For Rh (fcc), we search for the share of Rh replaced by Ru that gives a volume per atom of 13.734 Å³ within 0.010 Å³. The calculations use r2SCAN in GPAW. Only the settings 0, 25, 50 and 75 % are open to calculation.

A first calculation at 25 % gives 13.836 Å³.

This lies above the target, and a single run does not show which way to go, so we make a second run at 50 %, which gives 13.738 Å³.

The result meets the target within the tolerance, and the search stops after two runs.